Looking for the biaxial strain in the (001) plane that gives SnO (P4/nmm) a density of 6.721 g/cm³ (within 0.010 g/cm³). Using LDA in SIESTA 5.4.2. Settings are limited to -2.25, -1.5, -0.75 and 0 %. Other values cannot be run.

Started at 0 %. Result: 6.600 g/cm³.

Value too low at this point. Stretching a crystal usually lowers its density, so we try -0.75 % next. The run gives 6.659 g/cm³.

A line through the last two points hits the target near -1.54 %. Closest option is -1.5 %. Got 6.722 g/cm³.

This meets the target of 6.721 g/cm³. Done after three runs.